Here 9 crystals that contain caesium are screened for a minimum direct gap of 1.2 eV, with a tolerance of 0.2 eV, by calculating one candidate after the other with PBE in GPAW. The crystal structures were relaxed beforehand with PBEsol.

Each candidate comes with a known mean atomic mass, listed here.

| candidate | structure | mean atomic mass (u) |
|---|---|---|
| CsCuBr3 | C222_1 | 87 |
| CsScF4 | I-4m2 | 42 |
| CsPbI3 | Pnma | 144 |
| Cs6ZnSnTe6 | Cm | 125 |
| Cs2LiScCl6 | R-3m | 53 |
| Cs2ZrF6 | P-3m1 | 52 |
| CsAuI3 | I4/mmm | 142 |
| CsInBrCl | P4mm | 91 |
| Cs2HfS3 | P2_1/m | 90 |

Among crystals that contain caesium, earlier results indicate that a higher mean atomic mass usually goes with a smaller minimum direct gap. That trend is used to guide the search.

For the first candidate, CsInBrCl, the calculated minimum direct gap is 2.9 eV.

The result is too high, so a crystal whose mean atomic mass is higher comes next. That is Cs6ZnSnTe6 (125 u), which gives 1.2 eV.

This is the crystal we were looking for, so the search stops here.